To establish the strain along [100] under uniaxial stress that gives Ba2ZrSnO6 (P4/mmm) a volume per atom of 14.88 Å³, within 0.01 Å³, a series of SevenNet-l3i5+D3(BJ) calculations is run in SevenNet. Calculations are available only at -0.5, 0, +0.5 and +1 %.

The search begins at -0.5 %, where the result is 14.74 Å³.
So far the result is too low. It is known that stretching a crystal usually gives it more volume. The search therefore moves to +0.5 %, and the result there is 14.83 Å³.
The last two results, joined by a straight line, point to about +1.06 %. The nearest available setting is used, at +1 %, and gives 14.87 Å³.
The result meets the target of 14.88 Å³ within the tolerance, so the search stops after three runs.